Films that contain titanium: screening by density of states near the Fermi level

Calculations with r2SCAN in GPAW are used to identify, among 8 films that contain titanium, a crystal with a density of states near the Fermi level of 0.69 states/eV per atom, within 0.03 states/eV per atom. Candidates are taken one at a time. Values of mean nearest-neighbour distance from earlier calculations are available for all candidates and are given below.

```
candidate,crystal structure,film,mean nearest-neighbour distance (Å)
TiCoSiGe(100),Pmn2_1,3.8 Å,2.3456
TiAl(101),P4/mmm,9.2 Å,2.7731
Ti3Ta2(0001),–,"12 Å, Ta at the surface",2.8848
Ti2AlCu(110),Pmmm,6.9 Å,2.6600
ZrTiSi2Ge2(100),C2,6.6 Å,2.5957
Ti2SiGe(100),Pmn2_1,3.7 Å,2.5275
TiC(001),rock salt,6.4 Å,2.1281
TiGe2(010),Fddd,10.7 Å,2.6041
```

Among films that contain titanium, earlier calculations indicate that those with a larger mean nearest-neighbour distance generally also have a higher density of states near the Fermi level, and the selection was made on this basis.

1. The search begins with Ti2AlCu(110), which gives 1.04 states/eV per atom.
2. To lower the result, a candidate with a smaller mean nearest-neighbour distance is selected: Ti2SiGe(100) (2.5275 Å), giving 0.71 states/eV per atom.

Its value lies within the tolerance, and it is thus the crystal sought.